Going through mercury-doped crystals to match a change in volume per atom

Which of 8 mercury-doped crystals has a change in volume per atom of 1.27 %, within 0.04 %? To find out, we run PBE calculations in VASP 6.6.1, one candidate per run.

We can write down the distance to the site's neighbours for each candidate, since earlier calculations already give it:

```
candidate,crystal structure,defect,mean distance to neighbours (Å)
Zn2InCuSe4,I-42m,"Hg-doped, cell of 32 atoms",2.7019
ZrAl3,I4/mmm,"Hg-doped, cell of 36 atoms",2.9716
Al2GaSb3,P3m1,"Hg-doped, cell of 24 atoms",2.8012
Al4AsP3,Amm2,"Hg-doped, cell of 32 atoms",2.5767
AlGa2InSb4,Pm,"Hg-doped, cell of 32 atoms",2.8029
AlAgSe2,I-42d,"Hg-doped, cell of 32 atoms",2.6731
Al2Co,P2/m,"Hg-doped, cell of 24 atoms",2.7672
YAgO2,P6_3/mmc,"Hg-doped, +1.2% biaxial strain in the (0001) plane, cell of 32 atoms",2.2737
```

Earlier results for mercury-doped crystals show that those with a larger distance to the site's neighbours mostly have a smaller change in volume per atom, so we use that to choose.

1. The first candidate is Hg-doped AlGa2InSb4, and it gives -0.95 %.
2. This undershoots. The search turns to Hg-doped Al4AsP3, whose distance to the site's neighbours is smaller at 2.5767 Å. The result is 1.26 %.

That matches 1.27 %, so the search ends here after two runs.